For K3TaNb2O9 (Amm2), the share of K replaced by Na is sought at which the formation energy equals -2.681 eV/atom to within 0.003 eV/atom. The calculations employ PBEsol and were run in VASP. It should be noted that results can be obtained only at 0, 33.3, 66.7 and 100 %.

The initial run was made at 100 % and produced -2.631 eV/atom. The first run used the setting at one end of the range, and its value came out too high. That leaves only the settings on one side, so 66.7 % is tried next. It gives -2.648 eV/atom.

A straight line through the last two runs reaches the target at about 2 %. The nearest available setting is 0 %, which gave -2.683 eV/atom. The search is therefore complete, having required three runs in total.

For reference, all runs reported so far are summarised in the table below, in order of execution.

| share replaced (%) | formation energy (eV/atom) |
|---|---|
| 100 | -2.631 |
| 66.7 | -2.648 |
| 0 | -2.683 |